**Tuning the density of VMoSe3S (P3m1) by pressure**

This search looks for the pressure that gives VMoSe3S (P3m1) a density of 6.11 g/cm³, with a tolerance of 0.02 g/cm³. All runs use PBE+D3(BJ) in the unnamed code. Runs are available only at 0, 1, 2 and 3 GPa.

The run at 3 GPa comes first and gives 6.45 g/cm³. So far the value was too high. The next setting, 2 GPa, lies on the side indicated by the fact that pressure raises the density. Its result was 6.35 g/cm³. A straight line through the last two runs reaches the target at about -0.4 GPa. The nearest available setting, 0 GPa, gives 6.12 g/cm³. This meets the target of 6.11 g/cm³ within the tolerance, and the search stops after three runs.

The table below lists all runs described above, in the order in which they were made.

```
pressure (GPa)	density (g/cm³)
3	6.45
2	6.35
0	6.12
```